### Searching crystals that contain cadmium for a given minimum direct gap

Out of 12 crystals that contain cadmium, we want the one with a minimum direct gap of 1.11 eV, within 0.05 eV. Candidates are calculated in turn with WC, using GPAW. Before these calculations, the structures had been relaxed with PBEsol.

Listed below is the known mean atomic mass for each of the candidates.

| candidate | structure | mean atomic mass (u) |
|---|---|---|
| MgCdSn2O6 | R3 | 47.0 |
| Cd6SeS5 | P3m1 | 76.1 |
| ZnIn4CdO8 | F-43m | 54.6 |
| CdS | wurtzite | 72.2 |
| MgCdSe2 | P-6m2 | 73.7 |
| ZnCdSe2 | P6_3mc | 83.9 |
| NaCdHBr2 | Pmmm | 59.2 |
| MgGa3InCdO8 | R3m | 42.0 |
| MgZn2CdO4 | Amm2 | 41.4 |
| BeCd2Te2Se | I-4m2 | 94.7 |
| MgCd2Se3 | I-4m2 | 81.0 |
| CdSnPbCl6 | P312 | 72.3 |

In earlier results for crystals that contain cadmium, the minimum direct gap was mostly smaller where the mean atomic mass was higher. This tells us which candidate to try next.

1. Starting with MgCdSn2O6, we get 1.82 eV.
2. Since that is too high, we choose CdS, with a higher mean atomic mass of 72.2 u, and obtain 1.07 eV.

This is the crystal we were after, found after two runs.